Calculations with PBE in CP2K were used to find the thickness of a hydrogen-capped film with (110) faces at which the band gap of GeSn (zinc blende) is 1.50 eV, within 0.05 eV. Only 4.4, 6.6, 8.8 and 11 Å can be run, and nothing in between.

Starting at 11 Å gives 0.41 eV.

Too low at the extreme setting means the remaining settings are all on one side. The next run uses 8.8 Å and returns 0.65 eV.

The change was in the right direction but too small. A run at 4.4 Å gives 1.48 eV.

This meets the target within the tolerance. Total: three runs.